# Screening films that contain gallium for a given band gap

Candidates: 9 films that contain gallium. Wanted: a band gap of 2.83 eV, allowing 0.10 eV. Each is calculated in turn with PBEsol in Quantum ESPRESSO. Mean nearest-neighbour distance for each candidate, from earlier calculations:

```
candidate       crystal structure                     film  mean nearest-neighbour distance (Å)
AlGaBP3(010)                 Imm2                    3.6 Å                                 2.10
GaNi2Sb(100)               Pmn2_1                    5.5 Å                                 2.40
Ga2InAs2P(100)              I-4m2                    4.0 Å                                 2.39
Ga3Sb2As(100)               I-4m2                    6.3 Å                                 2.55
Be2GaNi3(110)                   –  11 Å, Ga at the surface                                 2.24
Ga2O3(0001)                  R-3c                   13.4 Å                                 1.90
GaBiO3(11-20)                 R3c                   11.0 Å                                 1.95
Al2GaP3(010)                    –   12 Å, P at the surface                                 2.34
GaSb(10-10)              wurtzite                   14.9 Å                                 2.62
```

Earlier results for films that contain gallium show that those with a larger mean nearest-neighbour distance mostly have a smaller band gap. Used this to choose the next candidate.

First candidate: Al2GaP3(010), band gap 1.16 eV. Going to a smaller mean nearest-neighbour distance because the value is too low: GaBiO3(11-20), mean nearest-neighbour distance 1.95 Å, result 2.39 eV. Since the last result is too low, tried Ga2O3(0001) (a smaller mean nearest-neighbour distance, 1.90 Å) and got 2.81 eV. This is the crystal sought (target 2.83 eV). Search stopped after three runs.